Which share of Sc replaced by Zr gives ScRuP (P-62m) a volume per atom of 14.504 Å³, within 0.020 Å³? Calculations with LDA in SIESTA 5.4.2 settle this. The workflow accepts only 0, 33.3, 66.7 and 100 % as settings, so the answer has to come from this list.

Our first run uses 66.7 % and returns 14.649 Å³. Since the value is too high and one point gives no direction, we add a run at 100 %, which yields 14.774 Å³.

A straight line through the last two runs reaches the target at about 28 %. The nearest available setting is 33.3 %, which gives 14.509 Å³. That is close enough to the target of 14.504 Å³, and the search ends.